**Matching a chosen change in volume per atom among point defects in crystals that contain carbon: a worked exercise**

Exercise: search 11 point defects in crystals that contain carbon for a change in volume per atom of 2.8 %. The tolerance is 0.2 %. We calculate one candidate at a time with PBEsol in VASP.

We already know the distance to the site's neighbours for every candidate from earlier calculations. They are collected in the following table.

| candidate | crystal structure | defect | mean distance to neighbours (Å) |
|---|---|---|---|
| MoSi4C5 | R3m | 20% N | 2.101 |
| TiNbCN | I-4m2 | 12.5% B | 2.195 |
| Nb2WCN2 | P3m1 | S-doped, cell of 24 atoms | 2.331 |
| Nb4Al2CN | P-3m1 | Bi-doped, cell of 32 atoms | 2.666 |
| TaSi3C4 | P3m1 | N-doped, cell of 32 atoms | 1.935 |
| Si7C | P-43m | N-doped, cell of 32 atoms | 1.777 |
| ZrTiCN | R3m | Ge-doped, cell of 32 atoms | 2.425 |
| Zr2CS | P6_3/mmc | Ti-doped, cell of 32 atoms | 2.205 |
| TiVCN | R3m | 14.3% O | 2.182 |
| TaNb2C3 | P-3m1 | W-doped, cell of 24 atoms | 2.200 |
| SiGe2C | P3m1 | Sb-doped, cell of 36 atoms | 2.452 |

We can use a trend found in earlier results for point defects in crystals that contain carbon. In these crystals, the change in volume per atom is mostly larger where the distance to the site's neighbours is larger. That guides our choice.

The first candidate is Ti-doped Zr2CS. Its change in volume per atom comes out as -1.1 %. The last result lies below the target. We pick Sb-doped SiGe2C, since its distance to the site's neighbours of 2.452 Å is larger. Its result is 2.2 %. The result falls short of the target. The next candidate should have a larger distance to the site's neighbours. We take Bi-doped Nb4Al2CN, whose distance to the site's neighbours is 2.666 Å, and obtain 2.8 %. That is close enough to 2.8 %. This crystal is our answer.